I looked for the strain along [010] under uniaxial stress that gives HfO2 (Pca2_1) a minimum direct gap of 6.569 eV, allowing 0.006 eV either way. The calculations use HSE06@PBE in GPAW 26.7.0. Before these calculations I relaxed the structures with PBEsol. The available runs cover -2.4, -1.6, -0.8 and 0 % and nothing in between.

The run at 0 % comes out at 6.602 eV. My first run used a setting at one end of the available range, and the value came out too high. That left only the settings on one side. I ran -0.8 % next, and it gave 6.570 eV. That is within the tolerance, so I ended the search here after two runs.